At what biaxial strain in the (001) plane is the volume per atom of Ti6AlNi (Pm-3) equal to 15.62 Å³, within 0.02 Å³? We settle this with r2SCAN calculations in the unnamed code. Only the settings -1, -0.5, 0, +0.5 and +1 % can actually be computed here.

Our first calculation is at 0 %, and it gives 15.70 Å³. So far the result is too high. We know that stretching a crystal usually gives it more volume. That points us to -1 %, and this run gives 15.53 Å³. From a linear estimate, the target should lie near -0.47 %. The closest setting available is -0.5 %, giving 15.62 Å³. That is within the tolerance, so the search ends here after three runs.